## Picking one of the crystals of four elements by its effective electron mass

The task is to find a crystal with an effective electron mass of 0.240 mₑ among 11 crystals of four elements. A result within 0.040 mₑ counts. We run PBE in GPAW 26.7.0, one candidate at a time.

From earlier calculations, we have the following values of minimum direct gap.

<table>
<tr><th>candidate</th><th>structure</th><th>minimum direct gap (eV)</th></tr>
<tr><td>BaSrHf2O6</td><td>Fm-3m</td><td>3.632</td></tr>
<tr><td>KScHg2F8</td><td>Cm</td><td>2.616</td></tr>
<tr><td>CdSi2PbO7</td><td>C2</td><td>1.357</td></tr>
<tr><td>YAgSO</td><td>Pmm2</td><td>1.159</td></tr>
<tr><td>TiSnPb2O6</td><td>R3m</td><td>2.573</td></tr>
<tr><td>CaSiGe2S5</td><td>Cm</td><td>1.161</td></tr>
<tr><td>AlGaIn2Se6</td><td>Cm</td><td>0.833</td></tr>
<tr><td>MgZn2HgTe4</td><td>P-4m2</td><td>0.711</td></tr>
<tr><td>CsRb3I2Br2</td><td>I4/mmm</td><td>3.844</td></tr>
<tr><td>Al2GaSbAs2</td><td>Cm</td><td>0.692</td></tr>
<tr><td>ZrGe2SnO6</td><td>P4/mmm</td><td>1.582</td></tr>
</table>

We can use a trend seen in crystals of four elements. Those with a larger minimum direct gap mostly have a larger effective electron mass.

We begin with MgZn2HgTe4. Its calculated effective electron mass is 0.071 mₑ.

Since the value is too low, a crystal with a larger minimum direct gap is chosen next. This is CaSiGe2S5, with 1.161 eV, and it gives 1.482 mₑ.

Fit a straight line to the last two points. The target falls at a minimum direct gap of roughly 0.765 eV. We pick AlGaIn2Se6 (0.833 eV), the nearest one left. We get 0.164 mₑ.

With the result below the target, the search moved to YAgSO, whose minimum direct gap is larger at 1.159 eV, and obtained 0.472 mₑ.

After four runs, the search stops here. The results so far and the search rule point to a minimum direct gap between 0.833 eV and 1.159 eV. None of the untried candidates has a value in that range. The closest result was that of AlGaIn2Se6, at 0.164 mₑ.